### Selecting a crystal by work function from films with (010) faces that contain silicon

This search looks for a crystal with a work function of 4.762 eV, within 0.040 eV, among 10 films with (010) faces that contain silicon. Each candidate in turn gets an LDA calculation in CP2K. For each candidate, earlier calculations supply the mean nearest-neighbour distance, shown in the table that follows.

```
candidate	crystal structure	film	mean nearest-neighbour distance (Å)
TiSi(010)	Cmmm	6.2 Å	2.60
TiSi2(010)	Fddd	8.3 Å	2.48
CaZrSi2(010)	–	8 Å, Ca at the surface	2.61
Si2Ge2SnC(010)	Imm2	3.8 Å	2.25
Ti5Al2Si3(010)	–	9 Å, Al at the surface	2.46
CoNi3Si2(010)	P2_1/m	7.3 Å	2.26
ZrNiSi2(010)	Pmn2_1	11.3 Å	2.40
Ti5Cu2Si3(010)	–	9 Å, Cu at the surface	2.43
Ni2SiGe(010)	P2_1/m	8.4 Å	2.24
ZrTiSi2(010)	P2_1/m	7.4 Å	2.47
```

For films with (010) faces that contain silicon, earlier results indicate that the mean nearest-neighbour distance and the work function mostly move in opposite directions. The search therefore picks candidates by their mean nearest-neighbour distance.

First, we calculate TiSi(010) and obtain 3.836 eV. Since the value is too low, the next choice is ZrNiSi2(010), with a smaller mean nearest-neighbour distance of 2.40 Å. The calculation returns 3.739 eV. The result for ZrNiSi2(010) moves away from the target, against the rule of thumb, so the mean nearest-neighbour distance does not decide the outcome alone. The search continues. To bring the result up toward the target, we choose a smaller mean nearest-neighbour distance: Ni2SiGe(010) with 2.24 Å, giving 4.795 eV. With this result, the crystal matches the target, and the search finishes.